### Finding the biaxial strain in the (001) plane that gives BaSrHfTiO6 (F-43m) the desired density

Calculations with WC in GPAW were used to determine at which biaxial strain in the (001) plane the density of BaSrHfTiO6 (F-43m) comes to 7.038 g/cm³, within 0.010 g/cm³. Runs are available at -2.25, -1.5, -0.75 and 0 % and at no other settings, which means the setting in question can only be one of these.

At −2.25 %, the first value obtained is 7.118 g/cm³. It is known that stretching a crystal usually lowers its density. With the current value too high, this pointed the search toward −0.75 %, and the run there gave 6.969 g/cm³. A linear estimate from the last two results places the target near −1.44 %. The closest setting available is −1.5 %, where the value is 7.043 g/cm³. The result is within the tolerance of the target, which concludes the search.